Which of 10 crystals of space group P-6m2 has an effective electron mass of 0.21 mₑ, within 0.01 mₑ? The effective electron mass is calculated for one candidate at a time with PBE+D3(BJ) in Quantum ESPRESSO.

Earlier calculations provide the band gap for all candidates, shown in the table.

```
candidate	band gap (eV)
Al4PN3	0.98
Na2Be2SbAs	0.73
B6PN5	0.50
Li2Be2SbAs	0.88
Al6PN5	1.26
InBAsN	0.57
Al2GaBN4	1.87
AlGaB2N4	2.03
K2Be2SbAs	0.50
In4Se3S	0.33
```

In earlier results for crystals of space group P-6m2, band gap and effective electron mass have mostly risen together, a larger band gap going with a larger effective electron mass. This helps decide which candidate to try.

First, Li2Be2SbAs is calculated. Its effective electron mass is 0.19 mₑ. Since the value is too low, the search turns to a larger band gap, choosing Al4PN3 (0.98 eV). It gives 0.21 mₑ. With this result the target is met, and the search among the crystals is complete.